**Screening crystals that contain germanium for a given volume per atom**

Which of 14 crystals that contain germanium has a volume per atom of 20.327 Å³, within 0.700 Å³? To answer this, the volume per atom is computed with SCAN, using VASP, for one candidate at a time.

For all candidates, the mean atomic mass is available in advance, as shown below.

| candidate | structure | mean atomic mass (u) |
|---|---|---|
| PdIrGe | P4/nmm | 123.76 |
| Ti4InGeC2 | P-6m2 | 50.37 |
| GePb | P3m1 | 139.91 |
| SiGePbO6 | P2 | 44.88 |
| NbWSi2Ge2 | P4mm | 79.70 |
| Ta4Ge3C | P-43m | 119.21 |
| Si2Ge3SnPbC | Pmm2 | 76.50 |
| Ge2SeS | Pmm2 | 64.07 |
| Si5Ge | P-3m1 | 35.51 |
| ZrHfTiGeO8 | I-4 | 43.18 |
| GeSn2C | Pmm2 | 80.52 |
| Si3GeSn2 | Imm2 | 65.72 |
| GeSnPb2 | P-4m2 | 151.44 |
| Si2GeC | I2_12_12_1 | 35.20 |

In earlier results for crystals that contain germanium, those with a higher mean atomic mass mostly had a larger volume per atom. The search relies on this trend when choosing candidates. The first calculation is made for ZrHfTiGeO8 and yields 10.499 Å³. Since the result is below the target, a crystal with a higher mean atomic mass is chosen next. This is Ta4Ge3C, whose mean atomic mass is 119.21 u, and its result is 20.746 Å³. This crystal meets the target of 20.327 Å³ within the tolerance, and the search ends after two runs.